### The pressure at which MgAg (CsCl type) reaches a target melting point

Which pressure gives MgAg (CsCl type) a melting point of 1522 K, within 20 K? We address this with PBEsol calculations in VASP. Melting was simulated with a machine-learned potential, and the result corrected to PBEsol. Calculations are available only at 0, 2, 4, 6 and 8 GPa.

We begin with 0 GPa, which gives 1083 K. The opening run, at an extreme setting, returns too low a value. This leaves settings on one side only. With 4 GPa, the result is 1329 K. Fitting a straight line to the last two points gives roughly 7.1 GPa. The nearest setting we can use is 8 GPa. It returns 1514 K. With this result inside the tolerance, the search stops.